# Finding a crystal with a target mean nearest-neighbour distance among crystals that contain oxygen

Which of 12 crystals that contain oxygen has a mean nearest-neighbour distance of 2.118 Å, within 0.020 Å? We calculate the mean nearest-neighbour distance for one candidate at a time, with CHGNet 0.3.0 in the chgnet package. Each candidate's mean atomic mass is already available:

```json
[
  {"candidate": "TiO2", "structure": "I4_1/amd", "mean atomic mass (u)": 26.62},
  {"candidate": "Mg2CrSO8", "structure": "Amm2", "mean atomic mass (u)": 21.72},
  {"candidate": "BaSrHf2O6", "structure": "Fm-3m", "mean atomic mass (u)": 67.79},
  {"candidate": "CrSO6", "structure": "P4/mmm", "mean atomic mass (u)": 22.51},
  {"candidate": "La2TiRuO6", "structure": "P4/mmm", "mean atomic mass (u)": 52.28},
  {"candidate": "NbGaSe2O2", "structure": "Cmmm", "mean atomic mass (u)": 58.76},
  {"candidate": "NbW2O8", "structure": "Cmmm", "mean atomic mass (u)": 53.51},
  {"candidate": "CeO2", "structure": "I4_1/amd", "mean atomic mass (u)": 57.37},
  {"candidate": "HfTi3O8", "structure": "Immm", "mean atomic mass (u)": 37.51},
  {"candidate": "Ba2TaBiO6", "structure": "P4/mmm", "mean atomic mass (u)": 76.06},
  {"candidate": "GdErV2O8", "structure": "I-4m2", "mean atomic mass (u)": 46.20},
  {"candidate": "ZrHfO2", "structure": "P321", "mean atomic mass (u)": 75.43}
]
```

Among crystals that contain oxygen, a higher mean atomic mass mostly goes with a larger mean nearest-neighbour distance, according to earlier results. This helps us choose. First comes CrSO6: 1.679 Å. The result is below the target, so we move to a higher mean atomic mass. The crystal NbGaSe2O2, at 58.76 u, gives 2.243 Å. Draw a straight line through the last two results: it reaches the target at a mean atomic mass of about 50.73 u. Among those left, La2TiRuO6 with 52.28 u is nearest. Its result is 2.122 Å. That is close enough to the target of 2.118 Å, so this crystal is the answer.